Which of 8 single layers that contain phosphorus has a band gap of 0.795 eV, within 0.030 eV? The band gap is calculated with LDA in Quantum ESPRESSO, one candidate at a time. For each candidate, the table lists the mean nearest-neighbour distance obtained in earlier calculations.

```
candidate  mean nearest-neighbour distance (Å)
BP                                        1.84
MnPSe3                                    2.30
Cd2SbPO6                                  1.84
MnPS3                                     2.12
MnPTe3                                    2.50
P                                         2.20
FeCoPI                                    2.21
CdPO3                                     1.70
```

For single layers that contain phosphorus, earlier results suggest that a larger mean nearest-neighbour distance usually comes with a smaller band gap, so the choice follows that trend.

For CdPO3, chosen first, the result is 1.651 eV. This is too high, so a crystal with a larger mean nearest-neighbour distance is taken next: MnPS3, with 2.12 Å. It gives 0.000 eV. Since the value falls short of the target, we turn to a crystal with a smaller mean nearest-neighbour distance, BP (1.84 Å). Its result is 0.816 eV. Its result lies within the tolerance, so this is the crystal that was looked for.